# Finding the pressure that gives LuF3 (P-3m1) a target static permittivity

The aim is to find the pressure that brings the static permittivity of LuF3 (P-3m1) to 8.8, with a tolerance of 0.1. Runs were done with PBEsol in VASP 6.6.1. Only a fixed set of settings can be used for the runs, namely 0, 4, 8 and 12 GPa.

A first calculation was made at 0 GPa, giving 10.0. 4 GPa was taken next, giving 9.4. This follows because the first run, made at an extreme setting, was too high, so only settings on one side were left.

The linear estimate based on the last two points is about 8.0 GPa. Since 8 GPa is the nearest setting that can be used, it was run next and yields 9.1. A linear estimate from the last two runs puts the target at about 12.0 GPa. The closest setting available, 12 GPa, was used and gives 8.8. With this, the tolerance is satisfied and the search was stopped.